How to search films that contain aluminium for a target band gap

We have 10 films that contain aluminium, and we want to find one with a band gap of 4.158 eV, within 0.090 eV. The band gap is calculated with r2SCAN in the unnamed code, one candidate at a time.

For each candidate, the mean nearest-neighbour distance is already known from earlier calculations. The table that follows lists them.

| candidate | crystal structure | film | mean nearest-neighbour distance (Å) |
|---|---|---|---|
| AlInBAs3(100) | Imm2 | 7.6 Å | 2.30 |
| TiAlCu2(110) | P4mm | 6.2 Å | 2.47 |
| Sc2AlInN4(11-20) | R-3m | 7.9 Å | 2.08 |
| AlGaIn3Sb5(11-20) | R3m | 6.8 Å | 2.74 |
| Al2In3As5(11-20) | R3m | 4.2 Å | 2.49 |
| Al2O3(11-20) | R3m | 9.0 Å | 1.79 |
| Sc5AlN6(100) | C2/m | 13.2 Å | 2.15 |
| Al2Pt(100) | I4/mcm | 9.1 Å | 2.55 |
| Sc4AlGaN6(010) | C2/m | 4.6 Å | 2.10 |
| ZnAlNO(100) | Pca2_1 | 8.2 Å | 1.81 |

Earlier results for films that contain aluminium show that those with a larger mean nearest-neighbour distance mostly have a smaller band gap. We can use this to guide our choice among the candidates. To begin, we calculate Al2In3As5(11-20) and obtain a band gap of 2.039 eV. Too low, so next comes Sc2AlInN4(11-20) with a smaller mean nearest-neighbour distance of 2.08 Å, giving 1.030 eV. The result for Sc2AlInN4(11-20) does not follow the rule of thumb and moves away from the target. So we should not rely on the mean nearest-neighbour distance alone. The search continues. Since the value is too low, a crystal with a smaller mean nearest-neighbour distance is chosen next. This is Al2O3(11-20), with 1.79 Å, and it gives 4.126 eV. This matches the target of 4.158 eV, so this crystal is the one we were looking for. The search took three runs.